This memo describes a search for the share of N replaced by O at which TaWN2 (P-6m2) has a lattice parameter c of 5.820 Å, within 0.002 Å. Each run is a calculation with PBE in CP2K 2026.2. Only the settings 0, 5.56, 12.5 and 25 % can be used for the calculations.

At 25 %, the first calculation gives 6.648 Å.

The starting setting sat at the edge of what is available, and the value it produced is too high. That leaves only settings on one side. Running 5.56 % next gives 5.819 Å. That is within the accepted range of the target, so the search finishes here.